This problem asks for the biaxial strain in the (0001) plane that brings the density of In4Te2SeS (P3m1) to 5.50 g/cm³, within 0.01 g/cm³. Each run is a PBE+D3(BJ) calculation in the unnamed plane-wave code. Calculations can be carried out only at the following settings: -3, -2, -1 and 0 %.

A first run is made at −3 %. It gives 5.65 g/cm³. The result so far is too high, and since stretching a crystal usually lowers its density, the setting −1 % is the appropriate next step. It gives 5.50 g/cm³. This result is acceptable within the tolerance, which ends the search.